Finding the biaxial strain in the (0001) plane that gives Zn3TeO6 (R3) a chosen mean nearest-neighbour distance

Calculations with PBEsol in VASP are used to find the biaxial strain in the (0001) plane at which the mean nearest-neighbour distance of Zn3TeO6 (R3) comes to 1.9483 Å, within 0.0010 Å. Runs are possible at -3.6, -2.4, -1.2 and 0 %, and not at any setting in between.

The result of the first run, at 0 %, is 1.9689 Å. Here the value is too high, and stretching a crystal usually moves its atoms apart. This points to -1.2 % as the next setting, which yields 1.9613 Å. A straight line through the last two runs reaches the target at about -3.3 %. The nearest available setting is -3.6 %, which gives 1.9478 Å. This is close enough to the target to fall within the tolerance, and the search finishes with three runs.